The task is to pick, from 13 crystals that contain carbon, a crystal whose formation energy is 0.612 eV/atom, give or take 0.060 eV/atom. Each candidate is calculated in turn with PBE, using SIESTA. Here are the candidates together with their volumes per atom, taken from earlier calculations.

```
candidate          volume per atom (Å³)
Si5C (Imm2)                      16.766
Si3GeC2 (P6_3mc)                 13.481
NbMo2CN2 (P-6m2)                 10.510
TaSiC2 (P6_3mc)                  12.560
Si5Ge2SnC4 (P3m1)                14.945
Ta3V2C5 (C2/m)                   10.502
Ti3CN (R-3)                      11.690
Ti2Mo2CN3 (Pmm2)                 10.049
ZrSn3C4 (P-43m)                  16.872
BC2N (Pmm2)                       5.978
TiMo2CN2 (P-6m2)                 10.138
LaC2 (I4/mmm)                    17.104
TiCr3Al2C2 (P3m1)                11.776
```

When we choose among the candidates, a pattern from earlier results helps. In crystals that contain carbon, those with a larger volume per atom mostly also have a higher formation energy. The first candidate is Ta3V2C5. Its formation energy comes out as -0.595 eV/atom. Too low. So the next pick has a larger volume per atom. ZrSn3C4, with 16.872 Å³, gives 0.599 eV/atom. ZrSn3C4 meets the target with 0.599 eV/atom. The search took two runs.